The task is to find, among 9 crystals that contain palladium, one whose density is 12.6 g/cm³ within 0.3 g/cm³. Calculations use PBEsol in Quantum ESPRESSO, one crystal at a time. Each candidate's mean atomic mass is known beforehand, as listed below.

| candidate | mean atomic mass (u) |
|---|---|
| InAuPd6 (P4/mmm) | 118.8 |
| LiPd2Pb (Heusler) | 106.7 |
| LiGaPdH6 (P-31c) | 21.0 |
| Ca4PdO6 (R-3c) | 33.0 |
| CoNiPd2 (P-6m2) | 82.6 |
| Co2Pd5Pt (Pm) | 105.6 |
| K2PdBr4 (P4/mmm) | 72.0 |
| NiPdPt2Si4 (Pm) | 83.5 |
| MnFeNi5Pd (Pmm2) | 63.8 |

Among crystals that contain palladium, a higher mean atomic mass has mostly gone with a higher density in earlier results, and the choice follows this.

For CoNiPd2, the first candidate, the result is 10.7 g/cm³. That is too low, so a crystal with a higher mean atomic mass is next: Co2Pd5Pt, at 105.6 u. It gives 12.7 g/cm³. This crystal is the one looked for, found after two runs.